# Si7Sn9 (P3m1) and pressure: a step-by-step search for a wanted lattice parameter a

Here we search for the pressure that brings the lattice parameter a of Si7Sn9 (P3m1) to 4.1700 Å, to within 0.0070 Å. Each trial is a calculation with MACE-MPA-0 in MACE. Only 0, 2, 4 and 6 GPa are available as settings for the runs, and any answer must be chosen from among them.

At 0 GPa, the starting point of the search, the result is 4.2662 Å.

With a value that is too high, we can use what physics tells us to pick the next setting. In this case pressure usually shortens the lattice parameters, which points toward 4 GPa, and that setting gives 4.1743 Å. That result is close enough to the target, 4.1700 Å, and the search ends after two runs.